## Pd4Si3Ge (Pm): biaxial strain in the (010) plane required for a specified density

The task is to find the biaxial strain in the (010) plane at which the density of Pd4Si3Ge (Pm) reaches 7.987 g/cm³, within 0.008 g/cm³. Each run is a PBE calculation in VASP 6.6.1. The workflow accepts -3, -2, -1 and 0 % as settings and no others.

The initial run is made at 0 % and gives 7.832 g/cm³. The result is too low, and because stretching a crystal usually lowers its density, the search moves to -2 %. This run gives 7.928 g/cm³. Drawing a straight line through the last two results puts the target near -3.2 %. The next run uses -3 % and gives 7.982 g/cm³. The target of 7.987 g/cm³ is met within the tolerance after three runs.